# Finding the biaxial strain in the (0001) plane that gives MgZn4O5 (R3m) a set minimum direct gap

The biaxial strain in the (0001) plane is sought at which the minimum direct gap of MgZn4O5 (R3m) comes to 0.868 eV (tolerance 0.008 eV). Method: PBE in VASP. The search is restricted to the settings 0, +1.5, +3 and +4.5 %.

Start at +4.5 %, which gives 0.774 eV. Since the first run, at an end setting, already gave a value that is too low, only one side is left. Next: +1.5 %, giving 0.909 eV.

A linear estimate puts the target at about +2.4 %, so +3 % is next and gives 0.863 eV. This lies within the tolerance. Done after three runs.